On the share of Ge replaced by Si required for a given band gap of ZnGeN2 (P2_1/c)

For ZnGeN2 (P2_1/c), the share of Ge replaced by Si is sought at which the band gap equals 2.04 eV within a tolerance of 0.08 eV. The calculations are done with LDA in SIESTA. Before these calculations, the structures were relaxed with PBE. A run may be performed at each of the settings 0, 25, 50, 75 and 100 %, but at no other setting.

Starting at 100 %, the calculation gives 3.27 eV.

The first run, at the extreme setting, gave a value that was too high, which leaves only one direction open. The run at 75 % comes next and yields 2.84 eV.

A linear estimate from the last two results places the target at about 28 %. The closest setting available, 25 %, gives 2.04 eV.

This lies within the tolerance of the target value, and no further runs are needed.